# Searching over the pressure for a target band gap in Bi2TeO6 (Cmce)

For Bi2TeO6 (Cmce), which pressure gives a band gap of 1.377 eV, to within 0.008 eV? Calculations with PBEsol, run in VASP, will tell us. Calculations are possible at 0, 3, 6 and 9 GPa, but not at any setting in between.

We start at 0 GPa, which gives 1.327 eV. At the extreme setting the value is too low. With no setting further out to try, the search has to continue on the opposite side, and 3 GPa is the next candidate. Its result is 1.381 eV. This result is close enough to the target, so no further runs are needed. Interpolated between the runs, the value of exactly 1.377 eV lies at about 2.78 GPa.